We searched for the share of Al replaced by Zn at which Al5GaSbAs3P2 (Cm) had a lattice parameter b of 3.940 Å, allowing a deviation of 0.004 Å. All runs used r2SCAN in VASP 6.6.1. We could only run calculations at 0, 6.67, 10 and 20 %, so we limited the search to these settings.

Our first run was at 20 %. It gave 3.894 Å. We had started at one end of the range, and the result there was already too low. Because no setting lay further out on that side, the search could only continue in the other direction. The next run used 6.67 % and returned 3.949 Å. The last two runs defined a straight line, which met the target at about 8.9 %. We chose 10 % as the nearest setting, and it gave 3.940 Å. That result fell within the tolerance of the target, and we ended the search after three runs.